The task is to find, among 9 crystals of space group Pmm2, a crystal whose band gap is 3.85 eV to within 0.10 eV. Each candidate is calculated in turn with SCAN, using VASP. Before these calculations, all structures were relaxed with a different method, PBE. We can use the mean atomic mass, which is already known for all candidates, and which the table below lists.

```
candidate  mean atomic mass (u)
HfSnPb2O6                    81
KLaZr2O6                     46
BaTiTe2H2                    74
HfTiSiGe                     82
GaIn3Sb3N                    99
Zr2HfNbO8                    48
TiSnPb2O6                    68
ZrSnPb2O6                    72
TaWCN                        98
```

Among crystals of space group Pmm2, earlier results show that the band gap is mostly smaller when the mean atomic mass is higher, which gives us a sensible order in which to test the candidates.

1. Our first choice is HfTiSiGe. Its band gap is 0.00 eV.
2. That falls short of the target, so we move to Zr2HfNbO8, which has a lower mean atomic mass of 48 u. The calculation gives 0.00 eV.
3. Too low. A crystal with a lower mean atomic mass should bring us closer, so we try KLaZr2O6 with 46 u, which gives 3.80 eV.

This is the crystal we wanted, found after three runs.